Calculations in the unnamed plane-wave code with PBEsol are used here. They should find the biaxial strain in the (100) plane at which Si9GeC4 (Cm) reaches a mean nearest-neighbour distance of 1.9601 Å, within 0.0007 Å. We may pick from 0, +0.5, +1 and +1.5 %. No other setting can be run.

Run one is at +1.5 %. It yields 1.9647 Å. Here the result is too high. It is known that stretching a crystal usually moves its atoms apart. Following this, we try +0.5 %. It yields 1.9547 Å. Draw a straight line through the last two results. It hits the target at about +1.04 %. We run the nearest setting, +1 %, and get 1.9596 Å. The result matches 1.9601 Å within the tolerance. We stop here.